## Searching crystals of three elements for a target band gap

Our goal is a band gap of 1.68 eV, within 0.10 eV, among 11 crystals of three elements. We run PBE+D3(BJ) in GPAW on one candidate at a time. Structure relaxation was done beforehand, using r2SCAN. Each candidate comes with a known mean atomic mass, listed below.

```
candidate  structure  mean atomic mass (u)
TlCuSe2        I-42d                   106
LiAuCl2         R-3m                    69
BiSbSe4         Cmcm                   108
Cd2TeSe         P3m1                   108
SrSnO3          Pnma                    51
Rb2ICl        P4/mmm                    83
ZnCd3Se4          Pc                    90
Al3Sb2As        Imm2                    67
SrZn2Sb2       P-3m1                    92
Mg2ZnO3         C2/m                    27
BPO4          P3_121                    18
```

We can use a trend from earlier results here. For crystals of three elements, those with a higher mean atomic mass mostly have a smaller band gap. First we calculate TlCuSe2 and get 0.00 eV. Since the result is too low, the next candidate should have a lower mean atomic mass. We take Rb2ICl (83 u) and get 3.35 eV. A straight line through the last two results puts the target at a mean atomic mass of about 94 u. Among the remaining candidates, SrZn2Sb2 comes nearest (92 u), and it gives 0.00 eV. A linear estimate from the last two results points to a mean atomic mass of roughly 87 u. The closest candidate left is ZnCd3Se4, at 90 u, which gives 0.70 eV. The search stops here with no hit. Judging from the results and the selection rule, the mean atomic mass of the wanted crystal should lie between 83 u and 90 u, and no candidate left on the list has a mean atomic mass in that window. For reference, the nearest value came from ZnCd3Se4: 0.70 eV.